We search 10 crystals of space group C222 for a minimum direct gap of 4.729 eV, with a tolerance of 0.100 eV, calculating one candidate at a time with LDA in GPAW. Before these calculations, all structures were relaxed using r2SCAN. For every candidate, the mean atomic mass is already known and is given in the following table.

| candidate | mean atomic mass (u) |
|---|---|
| Ga6AsP5 | 54 |
| Si2CO6 | 18 |
| Si2SnO6 | 30 |
| ZrTi3O8 | 30 |
| Al2GaN3 | 28 |
| HfTi3O8 | 38 |
| In6AsP5 | 77 |
| Si2GeO6 | 25 |
| Ge2SnO6 | 40 |
| Al6AsP5 | 33 |

For crystals of space group C222, previous calculations suggest that as the mean atomic mass rises, the minimum direct gap tends to fall. We choose the next candidate on that basis. We start with ZrTi3O8. Its minimum direct gap is calculated to be 2.183 eV. Since the value is too low, we try Si2CO6, whose mean atomic mass is lower at 18 u. The result is 6.001 eV. The last two results, joined by a straight line, point to a mean atomic mass near 22 u. We therefore try Si2GeO6 (25 u), the nearest remaining candidate, and obtain 4.728 eV. The target of 4.729 eV is met within the tolerance, so this is the crystal we wanted.